Calculations with PBEsol in VASP were used to find which of 12 films with (010) faces has a minimum direct gap of 1.77 eV, within 0.08 eV. We calculated one candidate at a time. The following table reports, for each candidate, the mean nearest-neighbour distance obtained in earlier calculations.

| candidate | crystal structure | film | mean nearest-neighbour distance (Å) |
|---|---|---|---|
| Mg2ZnO3(010) | Immm | 4.2 Å | 2.1034 |
| TeO2(010) | P2_12_12_1 | 4.9 Å | 1.8683 |
| Bi3SbTe4Se2(010) | Cm | 6.4 Å | 2.7662 |
| Hf2In2O7(010) | C2/m | 4.5 Å | 1.9790 |
| Sn2Sb2Te5(010) | Cm | 12.4 Å | 2.8996 |
| AlGaB2N4(010) | Cm | 5.7 Å | 1.5844 |
| Al2GaP3(010) | Imm2 | 5.8 Å | 2.3427 |
| Sn2PbO3(010) | P2_1/m | 7.9 Å | 2.1618 |
| YScInN3(010) | Imm2 | 9.4 Å | 2.2579 |
| Al2GaIn2As5(010) | Cm | 8.3 Å | 2.4792 |
| ZnCdSeS(010) | Pmc2_1 | 14.1 Å | 2.4028 |
| CdSb(010) | Pbca | 4.1 Å | 2.7660 |

The search is guided by a trend seen in earlier results for films with (010) faces. In these, a larger mean nearest-neighbour distance is mostly accompanied by a smaller minimum direct gap. For the first candidate, Bi3SbTe4Se2(010), the minimum direct gap came out as 0.38 eV. Since the value was below the target, we chose a crystal with a smaller mean nearest-neighbour distance. The choice was Mg2ZnO3(010), at 2.1034 Å, which gave 2.34 eV. Drawing a straight line through the last two results gives a mean nearest-neighbour distance of about 2.2962 Å for the target. We chose YScInN3(010), at 2.2579 Å, and obtained 1.36 eV. A linear estimate based on the last two results points to a mean nearest-neighbour distance of about 2.1933 Å. The next candidate was therefore Sn2PbO3(010), at 2.1618 Å, which gave 1.46 eV. The search ended without a match. Given the results so far and the rule that guided the search, the wanted crystal should have a mean nearest-neighbour distance between 2.1034 Å and 2.1618 Å. None of the untried candidates falls within this interval. The closest result was that of Sn2PbO3(010), at 1.46 eV.